## A search over the pressure for a target lattice parameter c of Zr5CN4 (R-3m)

The target is a lattice parameter c of 39.8141 Å for Zr5CN4 (R-3m), with a tolerance of 0.0200 Å. The setting to be varied is the pressure. All runs use PET-MAD-S 1.6 in UPET. The choice of setting is limited. A run can be made at 0, 2, 4 and 6 GPa only.

The first setting is 2 GPa. It gives 39.9291 Å. So far the result is too high. It is known that pressure usually shortens the lattice parameters. The search therefore moves to 4 GPa. The value there is 39.8054 Å. This is within the tolerance. No further run is needed. By interpolation, the setting for exactly 39.8141 Å is about 3.86 GPa.